For C (diamond), the question is which share of C replaced by Ge yields a longitudinal speed of sound of 4.7 km/s within 0.1 km/s. Calculations with PET-OMAD-S, carried out in UPET, provide the answer. No settings other than 0, 25, 50, 87.5 and 100 % were considered in the runs.

The search opens with a run at 25 %, which gives 10.3 km/s.

The value lies above the target. Since one run alone cannot show the direction, we try 87.5 % next and obtain 5.0 km/s.

The change was in the right direction but too small, so we go on to 100 % and obtain 4.7 km/s.

That result is close enough to the target, so no further runs are needed. In total the search took three runs.